Search among point defects in crystals that contain nitrogen for a target substitution energy

Goal: find which of 11 point defects in crystals that contain nitrogen has a substitution energy of 4.7 eV, within 0.2 eV. Candidates are calculated one at a time with PBEsol in VASP.

The change in volume per atom of each candidate is known from earlier calculations:

| candidate | crystal structure | defect | change in volume (%) |
|---|---|---|---|
| Hf3TiN4 | Pmmm | Nb-doped, cell of 32 atoms | -0.5 |
| HfN | rock salt | Co-doped, cell of 32 atoms | -1.0 |
| Al2GaInN4 | Pm | Hg-doped, cell of 32 atoms | 2.4 |
| NaNO3 | R-3c | Mg-doped, cell of 40 atoms | -3.6 |
| GaAlN2 | Pmn2_1 | As-doped, cell of 32 atoms | 4.9 |
| Al3Ga3In2N8 | Pm | Ge-doped, cell of 32 atoms | 1.2 |
| V3Ga3N8 | Pm | C-doped, cell of 28 atoms | 0.5 |
| AlN | P6_3/mmc | Ge-doped, cell of 32 atoms | 1.9 |
| LaTiNO2 | I2_12_12_1 | Y-doped, cell of 30 atoms | -0.9 |
| InN | wurtzite | Cd-doped, cell of 36 atoms | 0.3 |
| TaMo3N4 | P-6m2 | Ti-doped, cell of 32 atoms | -0.8 |

Earlier results for point defects in crystals that contain nitrogen show that those with a larger change in volume per atom mostly have a higher substitution energy. This guides the choice. The first calculation, for Ge-doped Al3Ga3In2N8, gives 3.5 eV. The result is below the target, so the next candidate has a larger change in volume per atom. Hg-doped Al2GaInN4, at 2.4 %, gives 4.5 eV. The target of 4.7 eV is met, and the search ends with this crystal.